## Target lattice parameter c of LuAuSn (P6_3mc): determination of the pressure

At which pressure does the lattice parameter c of LuAuSn (P6_3mc) reach 7.13 Å, within 0.01 Å? Calculations with WC in SIESTA 5.4.2 answer this. Calculations are available only at 0, 1.5, 3, 4.5 and 6 GPa.

The first run, at 0 GPa, gives 7.25 Å.

The value so far is too high. Since pressure usually shortens the lattice parameters, the next setting is 3 GPa, which gives 7.13 Å. With 7.13 Å at 3 GPa, the target is reached after two runs.